**Finding a crystal with a wanted longitudinal speed of sound among crystals of space group Pnnm**

In this example, the question is which of 14 crystals of space group Pnnm has a longitudinal speed of sound of 5.14 km/s, within 0.10 km/s. We calculate the longitudinal speed of sound for one candidate at a time, using PET-MAD-S 1.6 in UPET.

From earlier calculations we already know the volume per atom of each candidate. The table lists them.

<table>
<tr><th>candidate</th><th>volume per atom (Å³)</th></tr>
<tr><td>OsAs2</td><td>17.2</td></tr>
<tr><td>TiMoN2</td><td>9.9</td></tr>
<tr><td>RuP2</td><td>14.6</td></tr>
<tr><td>ZrMoN2</td><td>11.2</td></tr>
<tr><td>OsSe2</td><td>18.6</td></tr>
<tr><td>Zn2C</td><td>12.4</td></tr>
<tr><td>VMoN2</td><td>9.4</td></tr>
<tr><td>FeAs2</td><td>15.0</td></tr>
<tr><td>FeS2</td><td>13.5</td></tr>
<tr><td>TaMoN2</td><td>10.4</td></tr>
<tr><td>Pd2Si</td><td>14.8</td></tr>
<tr><td>AlS</td><td>22.9</td></tr>
<tr><td>FeTe2</td><td>21.2</td></tr>
<tr><td>RuSe2</td><td>18.4</td></tr>
</table>

What do earlier results for crystals of space group Pnnm tell us? Mostly, a larger volume per atom goes together with a lower longitudinal speed of sound, and we will let this guide the choice. As a first try, OsAs2 gives 5.58 km/s. The value lies above the target. A crystal with a larger volume per atom is therefore next: OsSe2, whose volume per atom is 18.6 Å³. It gives 5.45 km/s. Using a straight line through the two latest results, the estimate is a volume per atom of about 21.9 Å³. Of the candidates left, FeTe2 (21.2 Å³) is closest, and its result is 4.88 km/s. After three runs, it is time to take stock. The rule behind the search, together with the results we have, places the wanted volume per atom between 18.6 Å³ and 21.2 Å³. No candidate that is still untried lies in that range. Of everything computed, FeTe2 came nearest, at 4.88 km/s.